Tuning the mean nearest-neighbour distance of SnS2 (CdI2 type): a search over share of Sn replaced by Nb

The aim is to find the share of Sn replaced by Nb at which the mean nearest-neighbour distance of SnS2 (CdI2 type) reaches 2.52 Å, to within 0.01 Å. This is determined from calculations with r2SCAN+D3(BJ) in the unnamed code. The settings open to calculation are limited to 0, 25, 50, 75 and 100 %.

The first run, at 100 %, gives 2.47 Å. With the first result too low at an end of the range, only one side of the settings was left to try. Setting 75 % came next and yielded 2.48 Å.

This moved towards the target but fell short. A run further on, at 25 %, gives 2.52 Å. The result is within the tolerance, and no further runs are needed.